This search asks which of 14 crystals of three elements has a longitudinal speed of sound of 7.6 km/s, within 0.2 km/s. We calculate the longitudinal speed of sound with PBEsol in VASP 6.6.1, one candidate at a time. From earlier calculations, the mean nearest-neighbour distance of every candidate is known:

```
candidate  structure  mean nearest-neighbour distance (Å)
GaIn2P3        I-4m2                               2.4600
AgGaS2          P3m1                               2.4249
Ta3InC         Pm-3m                               2.3314
Pd6SnPb        Fm-3m                               2.8331
Sc5InN6        P-3m1                               2.2431
IrSbSe         P2_13                               2.5582
Zr2TiC3       I4/mmm                               2.2159
PdPtSi2       Pmn2_1                               2.4249
Hf3NbB8       P6/mmm                               2.0217
Ca3MgO4        Pm-3m                               2.3358
La3YS4         Pm-3m                               2.8645
Zn6Se5S         P3m1                               2.4087
TaWN            P3m1                               2.1325
Zn3CdSe4        P3m1                               2.4649
```

Earlier results for crystals of three elements show that those with a larger mean nearest-neighbour distance mostly have a lower longitudinal speed of sound. This guides the choice among the candidates.

First, we calculate TaWN and obtain 5.3 km/s. The result falls short of the target. We pick Hf3NbB8, with a smaller mean nearest-neighbour distance of 2.0217 Å, and obtain 7.6 km/s. That matches the target of 7.6 km/s within the tolerance, and the search ends after two runs.